The question is at which thickness of a film with (10-10) faces the ionisation energy of ZnTe (wurtzite) reaches 5.30 eV, within 0.01 eV. I answered it with PBE+D3(BJ) calculations in VASP. Structural relaxation was done separately, with PBEsol, before any of these values were calculated. The calculations can only be done at 3.7, 7.4, 11.1 and 14.8 Å. Any answer has to come from that set.

Starting at 14.8 Å, the result is 5.10 eV.

That first value was too low, and because it came from the setting at the edge of the range, there's just one direction left to try. 7.4 Å came next and gave 5.15 eV.

Right direction, not enough distance. Going further to 3.7 Å gives 5.30 eV.

That sits within the tolerance of the target, so no further runs are needed. Total: three runs.